For VS (Pnma), the strain along [100] under uniaxial stress is varied until the calculated uniaxial stress equals -1.1 GPa within 0.2 GPa. All runs use SevenNet-l3i5 in SevenNet. Calculations are available only at the following settings: -1.6, -0.8, +0.8 and +1.6 %.

A first calculation at -1.6 % yields -2.2 GPa. With the result too low, the next setting is chosen on the side indicated by physics: more stretching needs more tensile stress. The run at +0.8 % returns 1.1 GPa. Drawing a straight line through the two most recent results gives an estimate of about -0.80 %. At -0.8 %, the nearest setting available, the value is -1.1 GPa. The result agrees with the target of -1.1 GPa within the tolerance, so no further runs are needed.